Problem: at which pressure does the lattice parameter a of CeO2 (fluorite) reach 5.405 Å, within 0.003 Å? I answer this with PBEsol calculations in GPAW 26.7.0. Only the following settings can be computed: 0, 2, 4 and 6 GPa.

A first run at 2 GPa yields 5.386 Å. The result is too low. I know that pressure usually shortens the lattice parameters, so the next setting is 0 GPa. It gives 5.405 Å. That is close enough to the target of 5.405 Å, and I stop.